## Selection from crystals of space group Fd-3m by density

Here the question is which of 11 crystals of space group Fd-3m reaches a density of 11.4 g/cm³ within 0.5 g/cm³, answered by calculating one candidate at a time with PBE in the unnamed code.

Already available for all candidates is the mean atomic mass, as listed here.

| candidate | mean atomic mass (u) |
|---|---|
| CrRe | 119 |
| Pt | 195 |
| BaBi | 173 |
| TiGe | 60 |
| TiS2 | 37 |
| MgF2 | 21 |
| MgRe | 105 |
| RbIr | 139 |
| Zn2O3 | 36 |
| RePb | 197 |
| GaCo | 64 |

Among crystals of space group Fd-3m, a higher mean atomic mass has mostly gone with a higher density in earlier results, and the choice of candidates follows this trend.

Calculation starts with Zn2O3, which gives 4.9 g/cm³.

Since the value is below the target, the next choice is MgRe, whose mean atomic mass is higher at 105 u. The result is 11.2 g/cm³.

Because this result lies within the tolerance, this crystal is the one sought, identified after two runs.